## Which value of the thickness of a film with (001) faces brings NbB (Cmcm) to the wanted work function

I wanted to find the thickness of a film with (001) faces at which NbB (Cmcm) has a work function of 3.39 eV (tolerance 0.01 eV), so I ran VASP with PBE at several settings. The crystal structures I started from were relaxed with PBEsol. I can't choose the setting freely. The runs can be done at 4.7, 6.3, 7.9 and 9.5 Å and at no other values.

Starting at 7.9 Å, I got a value of 3.41 eV. The value was above the target. Since a single run doesn't show the direction, I made a second one at 4.7 Å, which gave 3.67 eV. Wrong direction. On the other side, at 9.5 Å, I got 3.39 eV. This is close enough to 3.39 eV, and the search ended with that run.

Here is the full list of runs, in the order I ran them.

| thickness (Å) | work function (eV) |
|---|---|
| 7.9 | 3.41 |
| 4.7 | 3.67 |
| 9.5 | 3.39 |